The mean nearest-neighbour distance of Sr2TiMnO6 (P4/mmm) is to be brought to 2.0578 Å, within 0.0020 Å, by adjusting the pressure. All runs use PBE in SIESTA 5.4.2. The runs were restricted to 0, 4, 8 and 12 GPa, and no other settings can be evaluated.

Starting at 0 GPa, the value obtained is 2.0878 Å.

At this stage the result is too high. It is known that pressure usually brings the atoms closer together. The search therefore moves to 4 GPa, where the value is 2.0721 Å.

On a linear estimate from the last two runs, about 7.6 GPa is required. The run at 8 GPa, closest to this, gives 2.0581 Å.

With this result inside the tolerance, the search stops.